In this protocol the minimum direct gap of 11 crystals that contain oxygen is calculated one crystal after the other with PBE in VASP until one of them reaches 3.46 eV within 0.10 eV.

The following table lists the formation energy of each candidate, as known from earlier calculations.

| candidate | formation energy (eV/atom) |
|---|---|
| Sr3Zr2O7 (I4/mmm) | −3.192 |
| CsLi3O2 (P-3m1) | −1.427 |
| NbCuWO6 (R3) | −2.009 |
| TiO2 (Pa-3) | −2.825 |
| MoP2O8 (Pnnm) | −1.940 |
| SnO2 (P4_2/mnm) | −1.643 |
| HfTiO4 (R-3m) | −3.104 |
| YAgO2 (R-3m) | −2.149 |
| Mg2SiCO6 (R32) | −2.263 |
| KBa4Bi3O (I4/mcm) | −1.273 |
| LiYZrHfO6 (I-4) | −3.164 |

For crystals that contain oxygen, earlier results indicate that a higher formation energy mostly comes with a smaller minimum direct gap, so the next candidate is picked accordingly.

1. For HfTiO4, with which the search opens, the result is 1.78 eV.
2. The result is below the target, so we continue with Sr3Zr2O7, a candidate with a lower formation energy (−3.192 eV/atom), and obtain 3.41 eV.

With this value inside the tolerance, the crystal sought has been found, and the search ends after two runs.